Search for the biaxial strain in the (11-20) plane that gives CdTe (wurtzite) a target strain normal to the plane

The question is at which biaxial strain in the (11-20) plane the strain normal to the plane of CdTe (wurtzite) reaches -0.962 %, within 0.200 %. Calculations with PBEsol in VASP answer it. Calculations can be performed at -2, -1, +1 and +2 % and at no other setting.

Run 1: -1 %. Result: 1.075 %. The current value is too high. It is known that a crystal that is stretched in a plane usually gets thinner across it. The next setting is chosen on that basis. The run uses +2 %. It gives -1.895 %. The last two results define a straight line. It meets the target near +1.1 %. The next run is at +1 %, the nearest available setting, and gives -0.980 %. The target of -0.962 % is met within the tolerance. The search stops here.